At what pressure does the density of states near the Fermi level of KMnP (P4/nmm) reach 0.72 states/eV per atom, to within 0.01 states/eV per atom? We answer this with calculations using PBE in GPAW. We can carry out runs at 0, 2, 4 and 8 GPa and at no other settings.

Starting at 8 GPa, we find 0.48 states/eV per atom. Starting at an end of the range gave a value that was too low. That leaves a single direction to search in, and the next choice is 4 GPa. It yields 0.59 states/eV per atom.

A linear estimate from the last two runs puts the target near −0.7 GPa. The nearest setting we can use is 0 GPa, and it gives 0.74 states/eV per atom. With the target between the values at 0 GPa and 4 GPa, the next setting is 2 GPa. There we find 0.72 states/eV per atom. This is within the tolerance, and the search ends here after four runs.